Finding the biaxial strain in the (001) plane that gives Ti2N (rutile) the wanted basal-plane phonon-limited resistivity at 300 K

This search looks for the biaxial strain in the (001) plane that gives Ti2N (rutile) a basal-plane phonon-limited resistivity at 300 K of 47.54 μΩ cm, within 0.80 μΩ cm. All runs use PBEsol in the unnamed code. Only a fixed set of settings is available for runs, namely 0, +1.2, +2.4 and +3.6 %.

The first result, at 0 %, is 32.35 μΩ cm. With the first run at one end of the range and its value too low, the remaining choices all lie on one side. Running +2.4 % gives 41.76 μΩ cm. A linear estimate based on the last two runs lands at about +3.9 %. The run at the nearest setting, +3.6 %, gives 47.80 μΩ cm. This falls inside the tolerance, so the search is finished.

Below is the complete run log for this search, in the order the runs were made.

| strain (%) | basal-plane phonon-limited resistivity at 300 K (μΩ cm) |
|---|---|
| 0 | 32.35 |
| 2.4 | 41.76 |
| 3.6 | 47.80 |